# Screening crystals of space group P3m1 by mean nearest-neighbour distance

The task is to find which of 11 crystals of space group P3m1 has a mean nearest-neighbour distance of 2.4614 Å, to within 0.0200 Å. We work through the candidates one by one. The calculations use r2SCAN in the unnamed plane-wave code. The mean atomic mass of each candidate is already known. It is listed below.

| candidate | mean atomic mass (u) |
|---|---|
| HfNbMo2N4 | 64.92 |
| Ge3Sn2C | 77.89 |
| ZrCrMoN3 | 46.87 |
| InCuSe2 | 84.08 |
| MgTiN2 | 25.05 |
| ZrTiNbN3 | 45.67 |
| Sc4AlBN6 | 25.14 |
| InAuPtSn | 156.40 |
| Cd2HgS3 | 86.93 |
| Nb2W2CN3 | 75.94 |
| CaTiN2 | 28.99 |

Among crystals of space group P3m1, a higher mean atomic mass mostly goes with a larger mean nearest-neighbour distance. This is known from earlier results. It guided my choice.

The search begins with HfNbMo2N4. Its mean nearest-neighbour distance is 2.1692 Å. The value is too low, so the next crystal needs a higher mean atomic mass. We try InCuSe2 (84.08 u) and get 2.4688 Å. This is within the tolerance. So this crystal is the one, found after two runs.